Among 9 films that contain nickel, we seek one whose density of states near the Fermi level is 0.9 states/eV per atom, within 0.1 states/eV per atom. Calculations with r2SCAN in the unnamed code check the candidates one at a time.

Earlier calculations supply one number per candidate: its mean nearest-neighbour distance. The table gives these numbers.

```
candidate           crystal structure                     film  mean nearest-neighbour distance (Å)
TiNiGe2(100)                   Pmn2_1                    9.8 Å                                2.452
HfGaNi(10-10)                   P-62m                    5.9 Å                                2.522
ThInNi(10-10)                   P-62m                    6.3 Å                                2.755
Ni2Ir7Ru5Si14(110)                  –  15 Å, Ni at the surface                                2.443
MgNi2Sn(110)                  Heusler                    6.5 Å                                2.557
Y2Ni2Ge(100)                     Immm                    6.1 Å                                2.550
NiRu2Si6(100)                    Immm                    5.8 Å                                2.339
Ni2Cu5(100)                      C2/m                    8.2 Å                                2.441
ThNi(100)                        Pnma                   13.9 Å                                2.742
```

Among films that contain nickel, a larger mean nearest-neighbour distance mostly goes with a higher density of states near the Fermi level, according to earlier results. The search uses this to pick the next candidate. Ni2Cu5(100) comes first. It gives 0.6 states/eV per atom. To bring the value up, we need a larger mean nearest-neighbour distance. MgNi2Sn(110) has 2.557 Å and gives 0.6 states/eV per atom. The result is below the target. We turn to a crystal with a larger mean nearest-neighbour distance: ThNi(100), at 2.742 Å. Its result is 0.9 states/eV per atom. That is close enough to 0.9 states/eV per atom. The search among the crystals ends here.